We sought which of 16 crystals that contain nitrogen has a band gap of 2.219 eV, within 0.100 eV, calculating the band gap one candidate at a time with PBEsol in the unnamed code.

The following table collects the mean nearest-neighbour distances of the candidates, which are known from earlier calculations.

| candidate | mean nearest-neighbour distance (Å) |
|---|---|
| Zr2Nb3C2N3 (Cm) | 2.20 |
| HfTi3N4 (C2/m) | 2.10 |
| Ga2InBN4 (P3m1) | 1.82 |
| Ca4GeN4 (P2_1/c) | 2.11 |
| Y3Sc2GaN6 (C2/m) | 2.25 |
| SiGeN2O (Cc) | 1.70 |
| MgMoN2 (P6_3/mmc) | 2.12 |
| In2C3N6 (R-3c) | 1.41 |
| ZrTiMo2N4 (P4mm) | 2.15 |
| WN (wurtzite) | 1.99 |
| ZnTeH4N2 (P2_1) | 1.36 |
| Si2GeN4 (P2_1/m) | 1.75 |
| AlIn2N3 (Cmc2_1) | 1.98 |
| TaMoN2 (Imm2) | 2.17 |
| AlIn2N3 (Immm) | 2.17 |
| Zr2CN (P-3m1) | 2.30 |

In earlier results for crystals that contain nitrogen, crystals with a larger mean nearest-neighbour distance mostly had a smaller band gap, which guides the selection here.

The first candidate is WN, with a calculated band gap of 0.000 eV. As the result is too low, In2C3N6 was taken next because of its smaller mean nearest-neighbour distance, 1.41 Å, and it gives 2.151 eV. This crystal is therefore the one that was looked for, and the search ends after two runs.